The question was at which biaxial strain in the (0001) plane the density of Pd6Si2Ge (P-6) came to 9.64 g/cm³, within 0.01 g/cm³. This was answered by MACE-MPA-0 calculations in MACE. Only the settings -3, -1.5, 0, +1.5 and +3 % were available for runs.

The series began at 0 %, with a result of 9.57 g/cm³. So far the result was too low. It is known that stretching a crystal usually lowers its density. On that basis -3 % was chosen next. It gave 9.72 g/cm³. From a straight line through the last two points, the target lay at about -1.4 %. At -1.5 %, the nearest available setting, the result was 9.64 g/cm³. That met the target within the tolerance. The search was closed after three runs.